Which of 11 crystals that contain bismuth has an elastic constant C44 of 44.2 GPa, within 2.0 GPa? Candidates are calculated one at a time with MACE-MPA-0 in MACE.

For each candidate, the formation energy has been calculated before. These values are summarised in the table that follows.

```
candidate   structure  formation energy (eV/atom)
MgTiNi2Bi2        R3m                       -0.24
NaZr2BiO6       Fm-3m                       -2.50
ScAlBi2O6         R-3                       -2.35
Bi2SbTe2S       P-3m1                       -0.10
Al4GaBiAs4        R3m                       -0.34
CuAgBi2O4       P-6m2                       -0.95
TiAl2BiO6          R3                       -2.54
Ba2SrBiP       P4/mmm                       -0.91
ZrZn4Bi2P2     P4/mmm                       -0.10
TiAlRuBiO6         R3                       -2.05
NaLaBi         I4/mmm                       -0.50
```

The choice of candidates is guided by earlier results for crystals that contain bismuth. In these, the elastic constant C44 is mostly lower when the formation energy is higher.

Starting with Al4GaBiAs4, the result is 24.1 GPa. Too low a result calls for a lower formation energy. The candidate TiAlRuBiO6, at -2.05 eV/atom, gives 42.8 GPa. This value is within the tolerance. The search ends with this crystal, after two runs.